# Finding a crystal with a target minimum optical phonon frequency among crystals of space group P-43m

The task is to find, among 9 crystals of space group P-43m, a crystal with a minimum optical phonon frequency of 42 cm⁻¹ within 4 cm⁻¹. We calculate one candidate after another with PET-OMat-S, using UPET.

The table below lists the bulk modulus for each candidate, taken from earlier calculations.

```
candidate    bulk modulus (GPa)
Mg3Ag2Se4                    47
Ge5C3                       125
Mg3Ag2S4                     50
Mg3Ag2Te4                    38
Zn3Cd3P4                     56
Si5C3                       159
Co4Mo4SiGe3                 174
In3BP4                       74
NaAg3Cl4                     26
```

For crystals of space group P-43m, earlier results link a higher bulk modulus to a higher minimum optical phonon frequency in most cases, and this guides the choice.

The first candidate is Ge5C3, and its minimum optical phonon frequency is 136 cm⁻¹. Since the last value is too high, the next candidate is Zn3Cd3P4, with a lower bulk modulus of 56 GPa. We obtain 28 cm⁻¹. A straight line through the last two results places the target at a bulk modulus of about 65 GPa. Of the remaining candidates, In3BP4 comes closest (74 GPa), and it gives 73 cm⁻¹. For the target of 42 cm⁻¹, the rule and the results so far narrow the bulk modulus to the range between 56 GPa and 74 GPa. None of the remaining candidates lies in that range, so the search finds no crystal. Zn3Cd3P4's value of 28 cm⁻¹ is the closest I obtain.